Which of 13 crystals of space group P-3m1 has a formation energy of -0.72 eV/atom, within 0.10 eV/atom? The formation energy is calculated with r2SCAN in the unnamed plane-wave code for one candidate at a time.

The following table reports the mean nearest-neighbour distance of each candidate from earlier calculations.

| candidate | mean nearest-neighbour distance (Å) |
|---|---|
| TiSiO4 | 1.6844 |
| ZrNb2C3 | 2.2647 |
| Ir3Si2 | 2.4124 |
| ScInCu2O4 | 1.9041 |
| K2PtC2 | 2.1034 |
| AlCo2Ge2 | 2.3751 |
| SrCa2As2 | 2.9901 |
| Ba2SrTi3O9 | 2.1441 |
| SrMg2Si2 | 2.8181 |
| LaSi2Ge2 | 2.5821 |
| Li13Al5 | 2.7108 |
| ZrSiO4 | 1.7431 |
| W5Mo4 | 2.7295 |

Among crystals of space group P-3m1, a larger mean nearest-neighbour distance mostly goes with a higher formation energy, according to earlier results. The search makes use of this.

The first candidate is W5Mo4, with a formation energy of 0.00 eV/atom.

The result lies above the target. The search therefore moves to Ir3Si2, whose mean nearest-neighbour distance is smaller at 2.4124 Å, and obtains -0.68 eV/atom.

With this result the search for a crystal matching -0.72 eV/atom is complete.